**Which pressure gives the wanted density for ZnPt (P4/mmm)**

The density of ZnPt (P4/mmm) should come to 15.623 g/cm³, within 0.040 g/cm³. I search over the pressure, with PBE in SIESTA 5.4.2. Runs are possible at 0, 3, 6, 9 and 12 GPa only.

I start at 12 GPa. It gives 15.689 g/cm³.

Current result: too high. Because pressure raises the density, the next setting is 9 GPa. It gives 15.509 g/cm³.

Neither 9 GPa nor 12 GPa is within the tolerance, although the target falls between their results. Closest: 12 GPa, giving 15.689 g/cm³. Linear interpolation puts 15.623 g/cm³ at about 10.9 GPa.